Target for this search: an effective hole mass of 0.732 mₑ, within 0.040 mₑ, among 9 crystals of space group C2/m. The candidates are calculated one by one with GLLB-SC in GPAW 26.7.0. Structural relaxation was carried out separately, with PBE+D3(BJ), before the present calculations. From previous calculations, the following values of the band gap are known for the candidates.

| candidate | band gap (eV) |
|---|---|
| Mo2SeS3 | 1.109 |
| PtSnSe2S2 | 0.520 |
| ZrHfSe4 | 0.714 |
| Zr2PtSnS8 | 1.105 |
| HfSn2S6 | 1.421 |
| HfSnSe4 | 0.876 |
| CdHgCl4 | 4.148 |
| CdHgBr4 | 3.230 |
| AlAuCl4 | 2.942 |

Previous results for crystals of space group C2/m point to a common tendency, namely that a larger band gap mostly accompanies a larger effective hole mass. This informs the choice.

Starting with PtSnSe2S2, the result was 0.391 mₑ. The result falls short of the target. The next candidate is therefore Mo2SeS3, whose band gap is larger at 1.109 eV. Its result was 0.796 mₑ. Drawing a straight line through the previous two results pointed to a band gap of about 1.016 eV. Among those left, Zr2PtSnS8 (1.105 eV) was closest. Its result was 0.571 mₑ. The search ends here without a match. On the results so far and the rule that guided the search, the wanted crystal should have a band gap between 1.105 eV and 1.109 eV, yet none of the untried candidates falls in that range. The closest result was that of Mo2SeS3, at 0.796 mₑ.